This search looked for the share of Cd replaced by Zn that gave MgCdTe2 (R3m) a mean nearest-neighbour distance of 2.726 Å, within 0.006 Å. The mean nearest-neighbour distance was calculated with PBEsol, using Quantum ESPRESSO. For this question, the available settings were 0, 33.3, 66.7 and 100 %, and each run used one of these values.

The first setting tried was 0 %, and the result was 2.795 Å. With the first result too high at the outermost setting, only one direction was left to search. I then ran 66.7 %, and it gave 2.694 Å.

A straight line through the last two runs reached the target at about 46 %. The nearest available setting was 33.3 %, which gave 2.723 Å. This result was close enough to the target of 2.726 Å, and the search was stopped after three runs.